# On the choice of biaxial strain in the (001) plane for a specified density in PtSn4 (Ccce)

For PtSn4 (Ccce), the biaxial strain in the (001) plane is sought at which the density equals 9.481 g/cm³ within a tolerance of 0.009 g/cm³. The calculations use PBEsol in GPAW. At settings other than 0, +0.5, +1 and +1.5 %, no runs could be done.

A first run is made at 0 %. It gives 9.541 g/cm³. The current result is too high, and stretching a crystal usually lowers its density. This fixes the side on which the next setting is chosen. At +1 % the calculation gives 9.426 g/cm³.

By a linear estimate based on the last two runs, the target lies at about +0.52 %. The next run is therefore at +0.5 %, with the result 9.486 g/cm³. Since this value satisfies the tolerance, the search terminates after three runs.